**Finding the pressure at which Al2Cu3Rh3 (R-3m) reaches a set lattice parameter c**

This search looks for the pressure at which the lattice parameter c of Al2Cu3Rh3 (R-3m) equals 20.3793 Å within 0.0200 Å. Each run is a PET-MAD-S 1.6 calculation in UPET. The workflow only runs at a fixed set of settings, so I can choose among 0, 2, 4 and 8 GPa and no other values.

I start at 8 GPa, which gives 20.2194 Å. The value so far is too low. Since pressure usually shortens the lattice parameters, I moved to 2 GPa, which gave 20.4483 Å. Drawing a straight line through the last two points, I expect the target at about 3.8 GPa. The run at 4 GPa, the nearest setting, gives 20.3669 Å. With that, the target is met and no further runs are needed.